In this example we want to find the biaxial strain in the (0001) plane at which the volume per atom of Ni3Se2 (R32) comes to 14.44 Å³, within 0.01 Å³. We answer this with calculations using PBEsol in GPAW. Only -1.5, -1, -0.5 and 0 % are available as settings for the runs, and any answer must be chosen from among them.

At 0 %, the starting point of the search, the result is 14.53 Å³. Because the current value is too high, we need to push it the other way. Here a basic physical fact helps: stretching a crystal usually gives it more volume. Following it, we choose -0.5 % and obtain 14.43 Å³. This is close enough to 14.44 Å³ to count as a match, so no further runs are needed. In total we made two runs.